### Volume per atom of Sc5InN6 (Cmmm) as a function of biaxial strain in the (100) plane

At which biaxial strain in the (100) plane does the volume per atom of Sc5InN6 (Cmmm) reach 11.91 Å³, within 0.02 Å³? We answer this with PBE calculations in VASP 6.6.1. The accessible settings are restricted to -0.75, 0, +0.75 and +1.5 %.

The first run, at 0 %, gives 11.80 Å³.

Because stretching a crystal usually gives it more volume, a value that is too low points to +0.75 %. It gives 11.92 Å³. This satisfies the tolerance, and the search is complete after two runs.